## Films that contain gallium: looking for a chosen electron affinity

This search covers 12 films that contain gallium. The goal is an electron affinity of 4.332 eV within 0.040 eV, and we calculate candidates one at a time using PBE in GPAW.

For each candidate, the band gap from earlier calculations is as follows.

\begin{tabular}{lrrr}
\hline
candidate & crystal structure & film & band gap (eV) \\
\hline
Ga5Bi2Sb3(110) & – & 11 Å, Bi at the surface & 0.34 \\
AlGa3SbAs3(11-20) & P3m1 & 8.3 Å & 1.16 \\
Ga2InAs3(100) & I-4m2 & 6.2 Å & 0.33 \\
GaAgSbCl(11-20) & R3m & 4.4 Å & 2.05 \\
GaInSb2(11-20) & P3m1 & 6.8 Å & 0.58 \\
GaInP2(11-20) & P3m1 & 6.1 Å & 1.15 \\
Ga3SbAs2(100) & I-4m2 & 8.4 Å & 0.67 \\
NaGaSe2(101) & I4/mcm & 9.9 Å & 1.92 \\
Al3Ga2Sb5(010) & Cm & 8.8 Å & 0.77 \\
AlGa3Bi2As2(010) & Cm & 10.8 Å & 0.44 \\
AlGa2AsP2(11-20) & P3m1 & 3.9 Å & 1.94 \\
GaInBiI(10-10) & P6\_3mc & 4.4 Å & 0.50 \\
\hline
\end{tabular}

Among films that contain gallium, a larger band gap has mostly gone with a smaller electron affinity in earlier results. We use that to guide the choice.

We start with Al3Ga2Sb5(010), which gives an electron affinity of 3.980 eV. Below the target. Ga2InAs3(100) has a smaller band gap, 0.33 eV, and gives 4.568 eV. A straight line through the last two results puts the target at a band gap of about 0.51 eV. Of the candidates left, GaInBiI(10-10) comes nearest (0.50 eV), and it gives 4.499 eV. The value lies above the target, and Ga3SbAs2(100), whose band gap of 0.67 eV is larger, is tried next. The result is 4.031 eV. The linear estimate from the last two results is a band gap of about 0.56 eV. We take GaInSb2(11-20), at 0.58 eV the nearest one left, and get 4.324 eV. With that, the crystal we were after is found, after five runs.